At which pressure does the volume per atom of Au3Sn (P-6m2) reach 17.8 Å³, within 0.1 Å³? Calculations with AM05 in SIESTA answer this. Runs are possible at 0, 2.5, 5, 7.5 and 10 GPa, and not at any setting in between.

The result of the first run, at 0 GPa, is 19.0 Å³. Here the value is too high, and pressure lowers the volume per atom. This points to 5 GPa as the next setting, which yields 18.3 Å³.

A linear estimate from the last two results places the target near 8.6 GPa, so the next run is at 7.5 GPa, the closest setting. It gives 18.1 Å³. Following a straight line through the last two runs, the target lies near 11.3 GPa. The next run uses 10 GPa, the nearest setting, and gives 17.8 Å³. This meets the target of 17.8 Å³ within the tolerance, and no further runs are needed.